A scan over the strain along [100] under uniaxial stress to reach a wanted density for Sc2AlIn3N6 (Pm)

The question here is at which strain along [100] under uniaxial stress the density of Sc2AlIn3N6 (Pm) reaches 6.481 g/cm³, within 0.007 g/cm³. We answer it with r2SCAN calculations in VASP. Runs can be done at -2, -1, 0, +1 and +2 %, but not at any setting in between or beyond.

At 0 %, the first result is 6.518 g/cm³. The value we have is too high, and we know that stretching a crystal usually lowers its density. That points us to +2 %. This run gives 6.451 g/cm³.

From a straight line through the two latest results, the target should be reached at about +1.1 %. Running at +1 %, the nearest option, gives 6.484 g/cm³. This result is close enough, so no further runs are needed.